The effective electron mass as a selection criterion for crystals that contain lutetium

The effective electron mass is to be calculated with r2SCAN in the unnamed code, one crystal at a time, until one of 12 crystals that contain lutetium is found with a value of 0.740 mₑ, within 0.060 mₑ. Lattice and atomic positions were taken from an earlier relaxation carried out with PBEsol.

The table below summarises the minimum direct gap for each candidate, taken from earlier calculations.

| candidate | structure | minimum direct gap (eV) |
|---|---|---|
| La2LuScO6 | Pm | 3.992 |
| LuYO2F2 | R3m | 5.649 |
| La2LuAlO6 | Pm | 3.833 |
| LuAl2GaO6 | C2/m | 4.016 |
| LuAl2GaO6 | Cm | 3.896 |
| Lu4Y2O9 | R3 | 4.865 |
| Lu4AlGaIn4N10 | Pm | 1.890 |
| LuGaO3 | C2/m | 3.440 |
| LuNbO4 | P2_1 | 3.205 |
| LaLuAl2O6 | P4/nbm | 4.025 |
| LuScTa2O8 | Cm | 4.263 |
| LaLuY2O6 | Pm | 4.624 |

The choice of candidates is guided by a trend seen in earlier results for crystals that contain lutetium: where the minimum direct gap is larger, the effective electron mass is mostly larger as well.

Candidate 1 is LuAl2GaO6 (Cm), giving 0.384 mₑ. The value is too low, so the search turns to a larger minimum direct gap: LaLuY2O6, at 4.624 eV, gives 1.183 mₑ. Assuming a linear relation through the last two results, the target corresponds to a minimum direct gap of about 4.220 eV. The remaining candidate closest to this is LuScTa2O8, with a minimum direct gap of 4.263 eV, and it yields 1.895 mₑ. The result for LuScTa2O8 moved away from the target, against the rule of thumb, so the minimum direct gap is not all that counts. The search continues. Since the value is too high, the next crystal should have a smaller minimum direct gap. The choice is La2LuScO6, at 3.992 eV, and it yields 0.700 mₑ. With this the search is complete. This crystal meets the target of 0.740 mₑ within the tolerance.